Finding the biaxial strain in the (001) plane at which NbGa2Ni9 (P4/mmm) reaches a target in-plane stress

The task is to find the biaxial strain in the (001) plane at which NbGa2Ni9 (P4/mmm) has an in-plane stress of −5.5 GPa, to within 0.5 GPa. Calculations with PBEsol, performed in VASP 6.6.1, provide the answer. Calculations can be carried out only at the following settings: -2, -1, +1 and +2 %.

We begin at +2 % and obtain 4.3 GPa. The value obtained so far is too high. Since more stretching needs more tensile stress, the next run uses +1 %, which gives 2.4 GPa. The last two runs suggest, by a linear estimate, a setting of about −3.2 %. The closest one available is −2 %, and it yields −5.7 GPa. This result lies within the tolerance of the target, and the search ends here.